Searching crystals that contain ruthenium for a target density of states near the Fermi level

The search is for a crystal among 10 crystals that contain ruthenium whose density of states near the Fermi level is 0.667 states/eV per atom, within 0.040 states/eV per atom. Candidates are calculated one at a time with PBE in VASP. Below, each candidate is listed with its mean atomic mass, which is already known.

| candidate | structure | mean atomic mass (u) |
|---|---|---|
| AgIrRu2 | Pmmm | 126 |
| LaAlRu | Imma | 89 |
| NaRu2BiO6 | Cmm2 | 53 |
| SrCaRuO4 | I4mm | 42 |
| ScRuP | P-62m | 59 |
| SrZrRu2Si2 | P4mm | 73 |
| NiIrRu2 | P-6m2 | 113 |
| NiPtRu2 | Cmmm | 114 |
| Ag2Ir3Ru5 | Cmmm | 130 |
| AlRuBi2O6 | Pmm2 | 64 |

Since earlier results for crystals that contain ruthenium mostly pair a higher mean atomic mass with a higher density of states near the Fermi level, the candidates are chosen accordingly.

The calculation for the first candidate, AlRuBi2O6, yields 0.266 states/eV per atom. The result is too low. The next candidate therefore has a higher mean atomic mass: LaAlRu, at 89 u, which gives 0.675 states/eV per atom. With 0.675 states/eV per atom, LaAlRu meets the target of 0.667 states/eV per atom. The search took two runs.